## Finding the biaxial strain in the (100) plane that gives BaCaZrHfO6 (I-4) the wanted strain normal to the plane

To find out at which biaxial strain in the (100) plane the strain normal to the plane of BaCaZrHfO6 (I-4) equals 0.78 % within 0.08 %, a series of PBEsol runs was made in VASP. Keep in mind that results exist only at -1, -0.5, +0.5 and +1 %.

A first calculation at -0.5 % comes out at 0.39 %.

So far the result is too low. We know that a crystal that is stretched in a plane usually gets thinner across it, so the search moves to -1 %. That run gives 0.78 %.

This is close enough to the target of 0.78 %, and the search ends after two runs.